Search over thickness of a film with (10-10) faces for the electron affinity of CdSe (wurtzite)

Target: electron affinity of 4.44 eV for CdSe (wurtzite), within 0.04 eV. Setting to vary: thickness of a film with (10-10) faces. Calculations with HSE06@PBE in GPAW 26.7.0. Relaxation was done separately, with PBE. The available settings are 3.8, 7.6, 11.4 and 15.2 Å. Nothing in between can be run.

Started at 7.6 Å. Result: 4.24 eV.

Too low. Probe at 15.2 Å to find the direction. It gives 4.55 eV.

Bracketed between 7.6 Å and 15.2 Å. At 11.4 Å: 4.42 eV.

That is within the tolerance. We stop here.

Table of runs, in order:

| thickness (Å) | electron affinity (eV) |
|---|---|
| 7.6 | 4.24 |
| 15.2 | 4.55 |
| 11.4 | 4.42 |